# Share of As replaced by P as a control on the density of AlAs (wurtzite)

The aim is to find the share of As replaced by P at which AlAs (wurtzite) attains a density of 3.580 g/cm³, to within 0.060 g/cm³. Calculations with PBEsol in VASP provide the answer. Runs are available at 0, 25, 50, 75 and 100 % and at no other settings.

The first run, at 100 %, gives 2.351 g/cm³. The initial run, at the extreme setting, undershoots. Since nothing lies further out, the search continues inward with 50 %, which returns 3.066 g/cm³. A linear estimate places the target at about 14 %. Taking the nearest available setting, 25 %, we obtain 3.390 g/cm³. The two most recent runs define a straight line that meets the target at about 10 %. The run at 0 %, the nearest available setting, gives 3.692 g/cm³. The target of 3.580 g/cm³ falls between the results for 0 % and 25 %, and no setting lies between these two. Neither result is within the tolerance. The best available choice is 0 %, with 3.692 g/cm³, while a straight line between the two results reaches the target at about 9 %.